## Searching over the strain along [010] under uniaxial stress for a target transverse strain in HfTiO4 (Pmmm)

The task is to find the strain along [010] under uniaxial stress at which HfTiO4 (Pmmm) has a transverse strain of 0.21 %, within 0.02 %. The calculations are carried out with PET-OMat-S in UPET. The runs are restricted to -1.5, -0.75, +0.75 and +1.5 %, and no other settings can be used.

At +0.75 %, the first calculation gives −0.09 %. At this stage the value is too low. We know that a crystal that is stretched in one direction usually shrinks across it, so we move to −0.75 % and obtain 0.10 %.

From a straight line through the two most recent points, the target lies near −1.62 %. At −1.5 %, the nearest available setting, the result is 0.21 %. The target of 0.21 % is met within the tolerance, and the search ends here.